Among 11 crystals of space group P31m, we looked for a bulk modulus of 181.63 GPa, within 1.00 GPa. The bulk modulus was computed with PBEsol in GPAW for one candidate at a time.

We list below the mean nearest-neighbour distance of each candidate. The values come from earlier calculations.

| candidate | mean nearest-neighbour distance (Å) |
|---|---|
| Al2GaAg3S6 | 2.4049 |
| Al6SbAs3P2 | 2.4290 |
| Hg6TeS5 | 2.5728 |
| Ga6SbAs5 | 2.4765 |
| AlGa5As6 | 2.4593 |
| Zn6TeS5 | 2.3422 |
| Al3Ga2BAs6 | 2.2958 |
| Al3GaB2As6 | 2.2355 |
| Si5GeSn3C9 | 1.9275 |
| AlGa2Ag3S6 | 2.4098 |
| Si6Ge5C | 2.1882 |

Earlier results for crystals of space group P31m show that those with a larger mean nearest-neighbour distance mostly have a lower bulk modulus. We used this to guide the choice.

We began with Hg6TeS5, which gives 55.87 GPa. The value is too low. The next candidate, Si5GeSn3C9, has a smaller mean nearest-neighbour distance of 1.9275 Å and gives 181.25 GPa. The result lies within the tolerance. This crystal is the one sought for a target of 181.63 GPa, found after two runs.